Goal: a formation energy of -0.3389 eV/atom, within 0.0100 eV/atom, among 10 crystals that contain platinum. One candidate per run, calculated with rev-vdW-DF2 in VASP.

The mean atomic mass is available for all candidates beforehand:

```
candidate          mean atomic mass (u)
PtSbSe3 (C2/m)                   110.75
TaPt2SnTe8 (P2/m)                142.55
PtSnSe2S2 (Cm)                    89.31
PtSn4Se8S2 (P3m1)                 91.05
TaPt2SnS8 (P2/m)                  78.86
PtWSe4 (P-3m1)                   115.80
TiPtSe2S2 (P3m1)                  77.50
TaPt2SnSe8 (P2/m)                110.13
VPt2Se3S3 (P3m1)                  86.02
PtWSe4 (P2/m)                    115.80
```

Among crystals that contain platinum, earlier results show that a higher mean atomic mass mostly goes with a higher formation energy. This guides the choice of candidates.

PtWSe4 (P2/m) comes first and gives -0.1996 eV/atom. Too high. A candidate with a lower mean atomic mass is next, TaPt2SnSe8 (110.13 u), which gives -0.3976 eV/atom. Linear estimate: mean atomic mass of about 111.81 u. Nearest remaining candidate: PtSbSe3 (110.75 u), giving -0.2070 eV/atom. After three runs, the search stops with no crystal found. The results and the guiding rule place the required mean atomic mass between 110.13 u and 110.75 u. None of the remaining candidates lies there, and the nearest value obtained is -0.3976 eV/atom, for TaPt2SnSe8.